The question for this part of the work was at what biaxial strain in the (001) plane the density of InTe (I4/mcm) comes to 6.30 g/cm³, within 0.01 g/cm³. We answered it with PBEsol calculations in the unnamed plane-wave code. The calculations could only be carried out at 0, +1, +2 and +3 %, so the answer has to be read from these settings.

At 0 %, the first calculation returned 6.58 g/cm³. Since stretching a crystal usually lowers its density, and the value found so far was too high, the search shifted to +1 %, where the result was 6.48 g/cm³. Following a straight line through the previous two results, we expected to meet the target at about +2.8 %. The closest available setting, +3 %, gave 6.30 g/cm³. This lies within the tolerance, so the search ended here after three runs.